The task is to find the thickness of a film with (10-10) faces at which ScInS3 (P6_3/mmc) has an ionisation energy of 5.78 eV, to within 0.03 eV. The ionisation energy is calculated with PBE in GPAW. Runs are possible at 3.6, 7.2, 10.8 and 14.4 Å and at no other setting.

Starting at 7.2 Å, we obtain 6.11 eV. The first result exceeds the target. A second point is needed to see the direction, so we calculate at 14.4 Å and get 5.59 eV. The target lies between the results at 7.2 Å and 14.4 Å, so the next run is at 10.8 Å, between the two. It gives 5.76 eV. This meets the target of 5.78 eV within the tolerance, and the search ends.